**Share of Pb replaced by Sr needed to reach a target volume per atom in PbO (P4/nmm)**

For PbO (P4/nmm), the question is which share of Pb replaced by Sr gives a volume per atom of 16.177 Å³, within 0.200 Å³. Calculations with r2SCAN+rVV10, run in the unnamed plane-wave code, are used to answer it. The data set covers the settings 0, 25, 50, 75 and 100 % and no others.

The first run, at 25 %, gives 19.158 Å³. That lies too high. To learn which way the value moves, a second run is made at 75 %. It gives 16.894 Å³. The last two results, joined by a straight line, reach the target at about 91 %. Taking the nearest available setting, 100 %, gives 16.129 Å³. The value is within the tolerance, which completes the search after three runs.